The pressure at which RbLiAu2 (P4/mmm) reaches a given volume per atom

The task here is to find the pressure at which the volume per atom of RbLiAu2 (P4/mmm) comes to 18.256 Å³, within 0.200 Å³. We answer it by calculation with PBEsol in Quantum ESPRESSO. We are restricted to the settings 0, 2, 4 and 8 GPa, since these are the only ones for which calculations can be run.

Starting at 0 GPa, we find 21.657 Å³.

It helps here to recall that pressure lowers the volume per atom. The value obtained so far is too high, so the next run uses 2 GPa, on the side this indicates, and yields 20.399 Å³.

By a linear estimate from the two latest runs the target lies at about 5.4 GPa, so the next run is made at 4 GPa, the nearest setting available. It gives 19.473 Å³.

The last two runs, joined by a straight line, point to roughly 6.6 GPa. At 8 GPa, the nearest available setting, the result is 18.209 Å³.

This lies within the tolerance of the target, so the search ends after four runs.

For reference, the runs are gathered below in the sequence in which they were performed.

```
pressure (GPa),volume per atom (Å³)
0,21.657
2,20.399
4,19.473
8,18.209
```